**Searching over the biaxial strain in the (0001) plane for a wanted minimum direct gap in KInS2 (R-3m)**

At which biaxial strain in the (0001) plane does the minimum direct gap of KInS2 (R-3m) reach 2.056 eV, within 0.005 eV? Calculations with PBEsol in VASP should answer this. Calculations can be done at -0.75, 0, +0.75 and +1.5 % and at no other setting.

The first run, at 0 %, gives 2.127 eV. That is too high. One run alone does not tell which way to go, so the next is at −0.75 %. It gives 2.152 eV. A straight line through the last two runs reaches the target at about +2.13 %. The nearest available setting is +1.5 %, which gives 2.058 eV. Close enough to the target of 2.056 eV. The search ends after three runs.